Finding a crystal with a set elastic constant C13 among crystals of space group P-42m that contain nitrogen

Among 8 crystals of space group P-42m that contain nitrogen, which reaches an elastic constant C13 of 59.2 GPa to within 0.5 GPa? UPET 0.3.1 calculations with PET-MAD-S 1.6, one candidate at a time, will tell. Earlier calculations give the following formation energies for the candidates.

```json
[
  {"candidate": "YAlGa2N4", "formation energy (eV/atom)": -1.0083},
  {"candidate": "YGa6InN8", "formation energy (eV/atom)": -0.6370},
  {"candidate": "ScAl2GaN4", "formation energy (eV/atom)": -1.3834},
  {"candidate": "ScGa6InN8", "formation energy (eV/atom)": -0.7050},
  {"candidate": "In4As2PN", "formation energy (eV/atom)": -0.1974},
  {"candidate": "ScAl5Ga2N8", "formation energy (eV/atom)": -1.3940},
  {"candidate": "ScAlGa2N4", "formation energy (eV/atom)": -1.1529},
  {"candidate": "YAl2GaN4", "formation energy (eV/atom)": -1.2325}
]
```

In earlier results for crystals of space group P-42m that contain nitrogen, formation energies and elastic constants C13 mostly move in opposite directions: a higher formation energy, a lower elastic constant C13. The selection follows this trend.

The calculation for YGa6InN8, the first candidate, yields 135.0 GPa.

Too high, so next comes a crystal with a higher formation energy: In4As2PN, at -0.1974 eV/atom. It gives 59.3 GPa.

The target is met by In4As2PN, at 59.3 GPa, found after two runs.